This workflow searches 14 crystals that contain cadmium for a mean nearest-neighbour distance of 2.409 Å, accepting results within 0.030 Å. Each candidate is calculated in turn with PET-OMAD-S in UPET. The mean atomic mass of each candidate is already known and is listed below.

```json
[
  {"candidate": "MgZn2Cd2Te5 (Imm2)", "mean atomic mass (u)": 102},
  {"candidate": "SrGa2CdPd (P4/nmm)", "mean atomic mass (u)": 89},
  {"candidate": "KLiCdTe2 (I-4m2)", "mean atomic mass (u)": 83},
  {"candidate": "CdSnSbP (R3m)", "mean atomic mass (u)": 96},
  {"candidate": "ZnCdSn2O6 (R3)", "mean atomic mass (u)": 51},
  {"candidate": "Cd2AgAuSb2 (P-4m2)", "mean atomic mass (u)": 129},
  {"candidate": "Cd3SeS2 (P-3m1)", "mean atomic mass (u)": 80},
  {"candidate": "Cd2TeSe (I-42d)", "mean atomic mass (u)": 108},
  {"candidate": "CdCu2GeSe4 (I-42m)", "mean atomic mass (u)": 79},
  {"candidate": "Be4CdS5 (R3m)", "mean atomic mass (u)": 31},
  {"candidate": "La2CdPtGe2 (P-6m2)", "mean atomic mass (u)": 122},
  {"candidate": "Cd3HgS4 (P3m1)", "mean atomic mass (u)": 83},
  {"candidate": "Cd2Pb2TeSe2S (Pc)", "mean atomic mass (u)": 120},
  {"candidate": "MgZn3Cd3Se7 (R3m)", "mean atomic mass (u)": 79}
]
```

Earlier results for crystals that contain cadmium show that those with a higher mean atomic mass mostly have a larger mean nearest-neighbour distance, and this guides the choice of the next candidate.

We begin with La2CdPtGe2, which gives 2.766 Å. As the value exceeds the target, a crystal with a lower mean atomic mass is chosen next. This is KLiCdTe2, at 83 u, and the result is 3.019 Å. Against the rule of thumb, KLiCdTe2 takes the value further from the target. Clearly the mean atomic mass is not all that matters, and the search goes on. As the value exceeds the target, a crystal with a lower mean atomic mass is chosen next. This is Be4CdS5, at 31 u, and the result is 2.124 Å. A straight line through the last two results puts the target at a mean atomic mass of about 48 u. Of the remaining candidates, ZnCdSn2O6 comes closest (51 u), and it gives 2.062 Å. Unexpectedly, ZnCdSn2O6 moves the result away from the target, indicating that more than the mean atomic mass is at work. Further candidates are therefore calculated. As the value falls short of the target, a crystal with a higher mean atomic mass is chosen next. This is CdCu2GeSe4, at 79 u, and the result is 2.418 Å. This crystal meets the target of 2.409 Å, which concludes the search after five runs.